## Dependence of the band gap of Cs2O (R-3m) on biaxial strain in the (0001) plane

At which biaxial strain in the (0001) plane does Cs2O (R-3m) reach a band gap of 1.019 eV, within 0.008 eV? This is determined by calculations with PBEsol in Quantum ESPRESSO 7.5. The data set contains runs at -3.6, -2.4, -1.2 and 0 % and at no other settings.

The search starts at 0 %, which gives 0.934 eV. −2.4 % is run second. The first run used an extreme setting and gave too low a value, which leaves only settings on one side. The value for −2.4 % is 1.023 eV. That lies within the tolerance, so no further runs are made. Interpolating between the calculated points gives about −2.29 % for exactly 1.019 eV.